# Locating a wanted band gap among crystals that contain chlorine

I ask which of 15 crystals that contain chlorine has a band gap of 1.393 eV, within 0.200 eV, and calculate the band gap for one candidate at a time with LDA in VASP.

The following table collects the formation energies of the candidates, taken from earlier calculations.

```
candidate	structure	formation energy (eV/atom)
Cs2Ge2I2Br3Cl	P1	-1.330
K2LiBiCl6	P4/mmm	-1.641
La2I3Cl3	Amm2	-2.252
Cs5KCl6	C2/m	-2.142
KTlTeCl6	R-3m	-1.189
Ba4I5Cl3	Pm	-2.422
K4BrCl3	Pmmm	-2.056
Li2LuCl5	I4/m	-2.176
BeCl2	fluorite	-0.615
Hg2AsCl	R3m	-0.174
Rb4BrCl3	Pmmm	-2.077
CuSbCl4	P2/m	-0.828
KTlTeCl6	F-43m	-1.190
TiAsCl	P3m1	-1.022
CsICl2	R-3m	-1.439
```

In earlier results for crystals that contain chlorine, crystals with a higher formation energy mostly had a smaller band gap. I rely on this when picking the next candidate.

A first calculation, for Cs2Ge2I2Br3Cl, gives a band gap of 0.172 eV. The result stays under the target, so the next candidate should have a lower formation energy. For K2LiBiCl6, with -1.641 eV/atom, I get 1.352 eV. This is the crystal I was looking for.